We want to find the biaxial strain in the plane normal to [111] at which Pd (fcc) has a pressure of -1.1 GPa, with a tolerance of 0.4 GPa. To do this, we run LDA calculations in the unnamed code at several settings. The calculations can only be run at the following settings: -2.5, -2.08, -1.67, -1.25, -0.42, +0.42, +0.83, +1.25, +1.67, +2.08 and +2.5 %.

A first run at +1.25 % returns -2.8 GPa.

The result so far is too low. Since stretching a crystal lowers the pressure in it, the next setting should lie on the side that corrects this, so we ran -1.25 %, which gave 3.2 GPa.

From a linear estimate based on the last two runs, about +0.54 % should reach the target. The closest setting available is +0.42 %, giving -1.0 GPa.

The value is within the tolerance, which completes the search after three runs.

All runs mentioned so far appear below, listed in the order they were made.

| strain (%) | pressure (GPa) |
|---|---|
| 1.25 | -2.8 |
| -1.25 | 3.2 |
| 0.42 | -1.0 |